## Reaching a set minimum direct gap in SiC (zinc blende) by changing the thickness of a hydrogen-capped film with (110) faces

Target: a minimum direct gap of 1.64 eV for SiC (zinc blende), with a tolerance of 0.04 eV. We vary the thickness of a hydrogen-capped film with (110) faces and calculate each case with LDA in Quantum ESPRESSO. The crystal structures were relaxed beforehand with PBE, a different method from the one used here. The available runs are at 6.2, 9.3, 12.4 and 15.5 Å only.

Starting from 9.3 Å, we obtain 1.97 eV. Too high, and with a single point the direction is unclear. A second run at 6.2 Å gives 2.39 eV. We stepped the wrong way, so we turn around to 12.4 Å. The result is 1.77 eV. Right direction, too short a step. At 15.5 Å, further on, we get 1.65 eV. The result matches 1.64 eV within the tolerance, which ends the search after four runs.